Task: find the biaxial strain in the (100) plane at which the minimum direct gap of MgCd3Sn2O8 (Pm) reaches 0.91 eV, within 0.01 eV. Each run calculates the minimum direct gap with PBEsol in GPAW. Each run must use one of the following settings: -2, -1, 0, +1 and +2 %.

The search starts at 0 % with a result of 0.94 eV.
The result lies above the target, and a single run gives no direction. The run at +1 % gives 0.91 eV.
With this result inside the tolerance, the search for 0.91 eV is complete.